## Finding the biaxial strain in the (001) plane at which MgSe (rock salt) attains a chosen minimum direct gap

Using PBEsol in VASP, I searched for the biaxial strain in the (001) plane at which the calculated minimum direct gap of MgSe (rock salt) equals 2.239 eV to within 0.020 eV. Calculations can be carried out only at the following settings: -1.2, 0, +1.2 and +2.4 %.

The first run, at 0 %, gave 2.514 eV. With the result above the target and no direction yet known, I tried +1.2 % next, which gave 2.369 eV.

A linear estimate from the last two runs places the target near +2.3 %. I therefore ran at +2.4 %, the closest setting available, and obtained 2.229 eV. With this value inside the tolerance, I stopped the search after three runs in total.